Target: a density of 7.72 g/cm³ for Al5Rh2Ru3 (P4/mmm), within 0.01 g/cm³. The setting varied is biaxial strain in the (100) plane, and each run uses SevenNet-0 in SevenNet 0.13.0. The available settings are limited to -2, -1, 0, +1 and +2 %.

Starting at 0 % gives 7.87 g/cm³. +2 % is chosen next because the value is too high and stretching a crystal usually lowers its density. It gives 7.72 g/cm³. That is close enough to 7.72 g/cm³, and the search finishes here.